The question here is which strain along [100] under uniaxial stress sets the volume per atom of LaTaO4 (Cmc2_1) to 13.65 Å³, within 0.01 Å³, and we answer it with PBEsol calculations in VASP. The available settings are -3, -1.5, 0, +1.5 and +3 %, and no others.

We start at 0 % and obtain 13.51 Å³. The current result is too low. It is known that stretching a crystal usually gives it more volume. The search accordingly steps to +1.5 %, where the value becomes 13.57 Å³.

A linear estimate from the last two runs places the target near +3.5 %. We run at +3 %, the closest setting available, and obtain 13.65 Å³. The result meets the target within the tolerance, and the search stops after three runs.